Among 12 films with (010) faces that contain nickel, which has a surface energy of 2.6 J/m², within 0.1 J/m²? We calculate the surface energy for one candidate after another with r2SCAN in the unnamed plane-wave code.

From earlier calculations, the candidates have the following mean nearest-neighbour distance:

| candidate | crystal structure | film | mean nearest-neighbour distance (Å) |
|---|---|---|---|
| CoNiGe2(010) | Pmn2_1 | 16.0 Å | 2.33 |
| HfCoNiSi2(010) | C2/m | 7.4 Å | 2.31 |
| NiPdSi2(010) | Pmn2_1 | 21.5 Å | 2.34 |
| TiNiGe2(010) | Pmn2_1 | 11.8 Å | 2.46 |
| NiPdSiGe(010) | Pmc2_1 | 17.8 Å | 2.35 |
| NiPd2IrGe2(010) | P2_1/m | 3.8 Å | 2.43 |
| GaNiPdAs(010) | Pmn2_1 | 16.9 Å | 2.40 |
| Al5NiCu4(010) | Cm | 6.1 Å | 2.44 |
| NiPt3Si4(010) | P2_1/m | 8.8 Å | 2.33 |
| NiAuSn8(010) | C222 | 11.6 Å | 2.69 |
| Fe6Co5Ni(010) | Cmmm | 17.8 Å | 2.43 |
| Al5Ni2Cu3(010) | Cm | 6.0 Å | 2.42 |

Earlier results for films with (010) faces that contain nickel show that those with a larger mean nearest-neighbour distance mostly have a lower surface energy. This guides the choice of the next candidate. The first candidate is NiPt3Si4(010). Its surface energy comes out as 1.7 J/m². The result is below target, so a smaller mean nearest-neighbour distance is called for. HfCoNiSi2(010) has 2.31 Å and comes out at 2.6 J/m². The search therefore ends with this crystal.